**Matching a target mean nearest-neighbour distance in BaTiO3 (cubic perovskite) by varying the share of Ti replaced by Ta**

The mean nearest-neighbour distance of BaTiO3 (cubic perovskite) is to be brought to 2.167 Å, within 0.002 Å. The required share of Ti replaced by Ta is found by runs with r2SCAN, done in the unnamed plane-wave code. Calculations can be carried out at 0, 33.3, 66.7 and 100 %, and at no other settings.

The starting point is 66.7 %. There, 2.185 Å is found.

This result is too high. To find the direction, a second run is needed. At 100 %, it gives 2.215 Å.

The last two runs are joined by a straight line. It meets the target at about 47 %. At 33.3 %, the nearest setting, 2.167 Å is found.

This lies within the tolerance of the target. The search is finished after three runs.

The runs are collected in the table below. They are given in the order in which they were carried out.

```json
[
  {"share replaced (%)": 66.7, "mean nearest-neighbour distance (Å)": 2.185},
  {"share replaced (%)": 100, "mean nearest-neighbour distance (Å)": 2.215},
  {"share replaced (%)": 33.3, "mean nearest-neighbour distance (Å)": 2.167}
]
```